Goal: among 12 crystals of three elements, find one with a minimum direct gap of 1.0 eV, within 0.2 eV. Minimum direct gap is calculated one candidate at a time with LDA in VASP.

Earlier calculations supply formation energy for all candidates, listed below.

```
candidate         formation energy (eV/atom)
MgSiO3 (Pnma)                        -3.1156
MgGeS3 (R-3)                         -0.7909
TiSnS4 (I-4)                         -0.7406
KHF2 (I4/mcm)                        -2.5275
ScInO3 (R-3)                         -2.9203
ScInSe2 (I4/mcm)                     -0.9686
Zr3Si3N8 (P-6)                       -1.3957
Li3ClO (Pm-3m)                       -2.0676
Mg2SeS (R3m)                         -1.3684
Si3GeO8 (R3m)                        -2.7811
Na3ICl2 (P-6m2)                      -1.7458
Al2SeS (P3m1)                        -0.8092
```

The choice follows a trend seen before in crystals of three elements. A higher formation energy there mostly means a smaller minimum direct gap.

The first crystal calculated is KHF2, with a minimum direct gap of 7.3 eV.

This is too high, so a crystal with a higher formation energy comes next: TiSnS4, whose formation energy is -0.7406 eV/atom. It gives 1.1 eV.

This crystal is the one the search was looking for.